**Finding a wanted bulk modulus among crystals of space group Im-3m that contain germanium**

The task is to find, among 8 crystals of space group Im-3m that contain germanium, one with a bulk modulus of 135 GPa, to within 1 GPa. Each candidate needs its own PET-OMat-S calculation in UPET.

For each candidate we already know the formation energy from previous calculations, as the table shows.

| candidate | formation energy (eV/atom) |
|---|---|
| Ti4Ir7Ge6 | -0.5842 |
| Hf4Pt7Ge6 | -0.6429 |
| MnNi4Ge3 | -0.1496 |
| Co4SiGe3 | -0.0950 |
| GaNi4Ge3 | -0.1349 |
| Ti4Ni7Ge6 | -0.5122 |
| AlNi4Ge3 | -0.2047 |
| InNi4Ge3 | -0.0369 |

Among crystals of space group Im-3m that contain germanium, those with a higher formation energy mostly have a lower bulk modulus in earlier results, and this guides our choice.

First you compute GaNi4Ge3 and get 130 GPa. Too low, so you choose AlNi4Ge3, whose formation energy is lower at -0.2047 eV/atom. The calculation gives 135 GPa. The value is close enough to 135 GPa, so this crystal is the answer.